This search finds the thickness of a film with (11-20) faces that brings the ionisation energy of BeCdTeSe (P3m1) to 6.341 eV, with a tolerance of 0.010 eV. All runs were done with PBE0@PBE in GPAW. Structural relaxation was done separately, with PBE, ahead of the calculations reported here. Only the settings 6.2, 8.3, 10.4 and 12.5 Å can be used here, so any value in between has to be judged from these runs.

We start at 8.3 Å. This gives 6.507 eV.
Since the value is too high and one run says nothing about direction, we add a run at 6.2 Å, which yields 6.597 eV.
Wrong direction. The next run is on the other side, at 12.5 Å, and yields 6.340 eV.
This falls inside the tolerance, so no further runs are needed. In total the search took three runs.